Target: a band gap of 4.374 eV, within 0.200 eV. Candidates: 17 crystals of three elements. Each is calculated in turn with G0W0@PBEsol, using VASP. Structures had been relaxed with r2SCAN+D3(BJ) before these calculations. Already known for every candidate is its mean atomic mass:

```
candidate        mean atomic mass (u)
ZrHfCl8 (P2)                    55.33
In2SeS (P-6m2)                  85.17
H3C4O (P2_1/c)                   8.38
BiSbS3 (C2/m)                   85.38
W2SeS3 (Cm)                     90.47
GaSeBr7 (Pc)                    78.67
Ga2SeS (P-6m2)                  62.62
TeH3C4 (P2_1/c)                 22.33
AlB3N4 (P-6m2)                  14.43
H3SeC4 (P2_1/c)                 16.25
Be2Br3Cl (Cm)                   48.86
Al4Se3S (P3m1)                  47.11
Ga2TeSe (R3m)                   86.50
ZrHfS4 (P-3m1)                  66.33
H3C4S (P2_1/c)                  10.39
Ga2SeS (R3m)                    62.62
In4Se3S (P3m1)                  91.03
```

Earlier results for crystals of three elements show that those with a higher mean atomic mass mostly have a smaller band gap. This guides the choice.

1. The first candidate is Ga2SeS (R3m). Its band gap comes out as 2.219 eV.
2. The value falls short of the target, so the choice moves to a lower mean atomic mass. TeH3C4 (22.33 u) gives 3.340 eV.
3. Too low, so next a crystal with a lower mean atomic mass: H3C4O, at 8.38 u. It gives 5.008 eV.
4. A linear estimate puts the target at a mean atomic mass of about 13.68 u. AlB3N4, at 14.43 u, is the nearest remaining candidate and gives 4.327 eV.

That is the crystal we were looking for, found after four runs.